A search among films that contain zinc for a prescribed ionisation energy

The target is an ionisation energy of 5.97 eV ± 0.03 eV. Among 9 films that contain zinc, candidates are calculated one by one using SCAN (VASP 6.6.1). Structural relaxation was performed with r2SCAN before the property calculations. The band gap of the candidates, known from previous calculations, is listed below.

| candidate | crystal structure | film | band gap (eV) |
|---|---|---|---|
| MgZnO2(11-20) | P3m1 | 9.8 Å | 2.5 |
| ZnPbSeS(10-10) | P6_3mc | 10.2 Å | 1.3 |
| ZnO(110) | rock salt | 15.1 Å | 0.5 |
| ZnS(10-10) | wurtzite | 13.1 Å | 2.7 |
| MgZn2Te3(11-20) | P3m1 | 8.7 Å | 2.4 |
| ZnHgTeSe(11-20) | P3m1 | 6.5 Å | 1.5 |
| ZnCdO2(11-20) | R3m | 6.9 Å | 1.1 |
| ZnSnAs2(110) | I-42d | 6.2 Å | 0.2 |
| Zn2TeS(11-20) | R3m | 4.0 Å | 3.0 |

For films that contain zinc, a higher ionisation energy is mostly found together with a larger band gap, according to earlier results. Candidates are chosen accordingly.

For ZnCdO2(11-20), the first candidate, the calculated ionisation energy is 5.86 eV. The result is too low. Next is a crystal with a larger band gap: ZnHgTeSe(11-20), with 1.5 eV. It gives 5.71 eV. ZnHgTeSe(11-20) departs from the assumed trend, so factors other than band gap also contribute. The search continues. To bring the value up, the search moves to a larger band gap. With 2.4 eV, MgZn2Te3(11-20) is chosen, and it gives 5.63 eV. The value for MgZn2Te3(11-20) does not follow the expected dependence on band gap. The search proceeds with the remaining candidates. A result that is too low calls for a larger band gap. The candidate Zn2TeS(11-20) has 3.0 eV. It yields 5.96 eV. This is the crystal that was sought, and the search ends.